# Matching a required estimated Vickers hardness within a set of crystals that contain aluminium

The task: among 8 crystals that contain aluminium, find one with an estimated Vickers hardness of 4.8 GPa, give or take 0.1 GPa. Each candidate is calculated separately with PBEsol, using the unnamed plane-wave code.

Here is the bulk modulus of each candidate, taken from earlier calculations.

| candidate | structure | bulk modulus (GPa) |
|---|---|---|
| AlB5N6 | P3m1 | 331 |
| AlGaSbAs | Pmm2 | 60 |
| AlInAs2 | R3m | 63 |
| Al5InP6 | C222 | 83 |
| AlInP2 | P3m1 | 76 |
| Al3GaP2N2 | P3m1 | 113 |
| Al3GaIn2P6 | Cm | 79 |
| Al2Ga4Sb3As3 | P3m1 | 60 |

Earlier results for crystals that contain aluminium show that those with a higher bulk modulus mostly have a higher estimated Vickers hardness. We use this to guide the choice. The first candidate is AlInP2. Its estimated Vickers hardness comes out as 5.6 GPa. That's above the target. Next is AlInAs2, whose bulk modulus is lower at 63 GPa, and it gives 4.8 GPa. This crystal meets the target, and we have found it after two runs.